# Selection from crystals of space group P4/mmm by formation energy

Among 8 crystals of space group P4/mmm, one with a formation energy of -0.5551 eV/atom within 0.0400 eV/atom is searched for. Each candidate is calculated in turn with r2SCAN using GPAW. The mean atomic mass, already known for each candidate, is listed below.

| candidate | mean atomic mass (u) |
|---|---|
| Ti2SnPb3O9 | 65.3 |
| Al2SbAs | 62.7 |
| MgZnSeS | 50.2 |
| RbCu4S3 | 54.5 |
| Sn2SeS | 87.1 |
| NbCo6W | 78.8 |
| Mg3Ag2P2S | 47.8 |
| VWSi2Ge2 | 72.7 |

For crystals of space group P4/mmm, earlier calculations indicate that the formation energy is mostly higher where the mean atomic mass is higher. Candidates are selected with this in mind.

1. A formation energy of -0.0454 eV/atom is obtained for Al2SbAs, the first candidate.
2. The result is too high. MgZnSeS, whose mean atomic mass is lower at 50.2 u, follows and gives -1.0784 eV/atom.
3. The linear estimate based on the last two results is a mean atomic mass of 56.5 u. RbCu4S3, with 54.5 u, is the closest candidate left, and -0.5372 eV/atom is obtained.

The search among the crystals ends here, since this one fulfils the condition.